Using PBEsol in VASP, we will calculate the substitution energy of 13 mercury-doped crystals one by one until we find one at 1.46 eV, allowing a deviation of 0.20 eV.

Before we start, let's look at the distance to the site's neighbours of each candidate, as found in earlier calculations.

<table>
<tr><th>candidate</th><th>crystal structure</th><th>defect</th><th>mean distance to neighbours (Å)</th></tr>
<tr><td>SrAg4BiSb</td><td>R3m</td><td>Hg-doped, cell of 28 atoms</td><td>3.157</td></tr>
<tr><td>GaAlAs2</td><td>P3m1</td><td>Hg-doped, cell of 36 atoms</td><td>2.598</td></tr>
<tr><td>AlGaInP3</td><td>P3m1</td><td>Hg-doped, cell of 24 atoms</td><td>2.496</td></tr>
<tr><td>Al2Ga3InN6</td><td>P3m1</td><td>Hg-doped, cell of 36 atoms</td><td>2.262</td></tr>
<tr><td>Al2Pt</td><td>antifluorite</td><td>Hg-doped, cell of 24 atoms</td><td>2.685</td></tr>
<tr><td>GaInCu2Se4</td><td>I-4</td><td>Hg-doped, cell of 32 atoms</td><td>2.629</td></tr>
<tr><td>AlGaIn2O6</td><td>R3</td><td>Hg-doped, cell of 40 atoms</td><td>2.262</td></tr>
<tr><td>ScAl2InN4</td><td>R3m</td><td>Hg-doped, cell of 32 atoms</td><td>2.364</td></tr>
<tr><td>Li2WSnO6</td><td>R3</td><td>Hg-doped, cell of 40 atoms</td><td>2.181</td></tr>
<tr><td>NaI</td><td>I4/mmm</td><td>Hg-doped, −1.2% biaxial strain in the (001) plane, cell of 32 atoms</td><td>3.215</td></tr>
<tr><td>Ti3Al8Mo</td><td>Imm2</td><td>Hg-doped, cell of 24 atoms</td><td>2.833</td></tr>
<tr><td>GaAlN2</td><td>Pmc2_1</td><td>Hg-doped, cell of 32 atoms</td><td>2.216</td></tr>
<tr><td>ScZnAlO4</td><td>R3m</td><td>Hg-doped, cell of 28 atoms</td><td>2.146</td></tr>
</table>

Among mercury-doped crystals, those with a larger distance to the site's neighbours have mostly shown a lower substitution energy in earlier results. That rule guides the choice here.

Starting with Hg-doped GaInCu2Se4, the calculation yields 1.18 eV. This is too low, so a crystal with a smaller distance to the site's neighbours is taken next: Hg-doped GaAlAs2, with 2.598 Å. It gives 1.44 eV. That value is close enough to the target of 1.46 eV, and this crystal is the one the search was after. It took two runs.